For a set of 10 crystals that contain lithium, the task is to find one with a band gap of 2.54 eV, within 0.10 eV. Candidates are calculated one by one with PBEsol in GPAW with local orbitals. Before these calculations, the structures were relaxed with a different method, r2SCAN. The mean atomic mass is already known for each candidate and is listed in the table below.

| candidate | structure | mean atomic mass (u) |
|---|---|---|
| Li2MgSnSe2S2 | Pc | 47.4 |
| LiGa2CuSe4 | I-4 | 65.7 |
| Li2MgSnSe4 | Pc | 59.1 |
| Li2MgSnSe3S | Pc | 53.2 |
| Li2HCl | R-3m | 12.6 |
| LiAuSb | P4/nmm | 108.6 |
| Li2Al2SeS3 | C2 | 30.4 |
| Li2AlInSeS3 | P1 | 41.4 |
| LiMgPdSn | F-43m | 64.1 |
| Li2MgSnS4 | Pc | 35.6 |

The choice was guided by earlier results for crystals that contain lithium, among which those with a higher mean atomic mass mostly have a smaller band gap.

Li2HCl is calculated first, with a result of 3.96 eV. Too high, so a crystal with a higher mean atomic mass is tried: Li2AlInSeS3, at 41.4 u, which gives 2.61 eV. The result matches the target of 2.54 eV within the tolerance, so this crystal is the one sought.